LaSe (rock salt): finding the pressure that gives a chosen volume per atom

We seek the pressure at which the volume per atom of LaSe (rock salt) comes to 27.284 Å³, within 0.100 Å³. Each run is a calculation with PBE in GPAW. The settings open to calculation are 0, 1.5, 3 and 6 GPa.

We begin at 0 GPa. The result is 28.432 Å³. The value so far is too high. It is known that pressure lowers the volume per atom. The next setting is therefore 3 GPa, on the side this points to. It gives 27.329 Å³. With this result the target is met within the tolerance. In total the search took two runs.